Goal: a volume per atom of 14.305 Å³ for Ba2CaMoO6 (Fm-3m), within 0.030 Å³, by adjusting the share of Ba replaced by Sr. Calculations: PET-OMAD-S, UPET. Runs are possible at 0, 25, 50, 75 and 100 % and at no other settings.

The first run, at 75 %, gives 14.027 Å³. That is too low, and one run does not show which way to go, so I tried 25 %. It gives 14.373 Å³. The target lies between the results at 25 % and 75 %, so I tried 50 %, in between. It gives 14.211 Å³. The two neighbouring settings 25 % and 50 % enclose the target of 14.305 Å³, but both results miss it by more than the tolerance. The best I have is 25 %, which gives 14.373 Å³. By linear interpolation, the target would sit at about 35 %.